The question: which of 11 films with (100) faces that contain chlorine has a minimum direct gap of 3.23 eV, within 0.10 eV? We calculate the minimum direct gap with PBEsol in GPAW, one candidate at a time.

For reference, these are the mean nearest-neighbour distances of the candidates from earlier calculations.

```
candidate,crystal structure,film,mean nearest-neighbour distance (Å)
Cs5Br4Cl(100),I4/m,5.6 Å,3.42
Ga2AsCl(100),Pmn2_1,4.0 Å,2.42
ZnCl2(100),Pna2_1,9.6 Å,2.20
Rb2CdCl4(100),I4/mmm,5.2 Å,2.74
AgBiSCl2(100),Cmcm,4.0 Å,2.51
PbClF(100),P4/nmm,10.2 Å,2.58
K5Br2Cl3(100),Immm,4.5 Å,2.98
Li3ICl2(100),I4/mmm,3.9 Å,2.45
RbGeCl3(100),P2_1/m,5.5 Å,2.51
BaClF(100),P4/nmm,4.4 Å,2.69
YClO(100),P4/nmm,5.8 Å,2.38
```

For films with (100) faces that contain chlorine, earlier results suggest a simple rule: a larger mean nearest-neighbour distance mostly means a larger minimum direct gap. We follow it here.

The first candidate is RbGeCl3(100), and its minimum direct gap comes out as 3.86 eV. Above the target, so we choose YClO(100), whose mean nearest-neighbour distance of 2.38 Å is smaller, and obtain 4.23 eV. For YClO(100), the value went the wrong way despite the rule of thumb. Clearly the mean nearest-neighbour distance does not decide everything, and the search continues. Since the result is above the target, we pick ZnCl2(100), with a smaller mean nearest-neighbour distance of 2.20 Å. Result: 3.23 eV. That is within the tolerance, so the search is over.